For Rb2Te (P6_3/mmc), the task is to locate the pressure that gives a minimum direct gap of 1.742 eV, with a tolerance of 0.020 eV. The runs are done with LDA in GPAW. It is worth keeping in mind that the runs are limited to a fixed set of settings, namely 0, 1.5, 3, 4.5 and 6 GPa.

We start at 0 GPa and obtain 1.443 eV. Since the first run, made at the end of the range, gave a value that was too low, every setting that could raise it lies on the same side. We take 1.5 GPa next and find 1.614 eV.

The linear estimate from the last two runs is about 2.6 GPa. The nearest available setting is 3 GPa, and there the value is 1.748 eV. This is within the tolerance of the target, so the search ends here.

The runs described above are listed in the next table in the order in which they were made.

\begin{tabular}{lr}
\hline
pressure (GPa) & minimum direct gap (eV) \\
\hline
0 & 1.443 \\
1.5 & 1.614 \\
3 & 1.748 \\
\hline
\end{tabular}